Tuning the formation energy of YSc4N5 (Immm) by changing the share of Sc replaced by Al

Here we want to know what share of Sc replaced by Al brings the formation energy of YSc4N5 (Immm) to -1.207 eV/atom, within a tolerance of 0.040 eV/atom. Each step is a calculation with PBE using Quantum ESPRESSO. In this tutorial, the only settings we can run are 0, 25, 50, 75 and 100 %.

The first calculation, at 0 %, gives -1.845 eV/atom. The first run already used a setting at the end of the range, and its value came out too low. That leaves only the settings on one side of it, so the next run uses 25 %. It gives -1.623 eV/atom. From the last two runs, a linear estimate puts the target at roughly 72 %. We take 75 %, the nearest available setting, and obtain -1.210 eV/atom. That is within the tolerance, so 75 % is the answer, with -1.210 eV/atom after three runs.